Matching a required density within crystals of space group Pm

Which of 10 crystals of space group Pm has a density of 12.7 g/cm³, within 0.3 g/cm³? The density is calculated with PET-OMat-S in UPET, one candidate at a time. For each candidate, the mean atomic mass is available in advance, as shown below.

```
candidate	mean atomic mass (u)
Co3NiSi2Ge2	54.6
Ti2TaNbSi8	49.5
NbV3Si3Ge	50.3
YScAl2N4	30.5
Mn3AuIrMo3	105.2
ScGeSnSb3Te8	115.9
Pt3IrSi4	111.2
Ti3NiPd4Si8	53.3
PdIr3Ge4	121.7
Ni2PdRuGe4	76.9
```

The choice is guided by earlier results for crystals of space group Pm, in which the density is mostly higher where the mean atomic mass is higher.

The first crystal calculated is Ti3NiPd4Si8, with a density of 6.0 g/cm³.

Too low a value calls for a higher mean atomic mass, and PdIr3Ge4, with 121.7 u, is calculated next, yielding 12.5 g/cm³.

The crystal looked for is thus identified, its result matching the target of 12.7 g/cm³.